The task is to find the biaxial strain in the (11-20) plane at which AlBP2 (R3m) has a bulk modulus of 118 GPa, to within 1 GPa. The calculations use PBEsol in Quantum ESPRESSO 7.5. Our choice is restricted to -1.5, -1, -0.5 and 0 %, because these are the only settings at which a run can be done.

We begin with -1 %, which gives 115 GPa.
Since the result is too low and one run gives no direction, we add a run at -1.5 %. It gives 118 GPa.
That is within the tolerance, and the search ends here.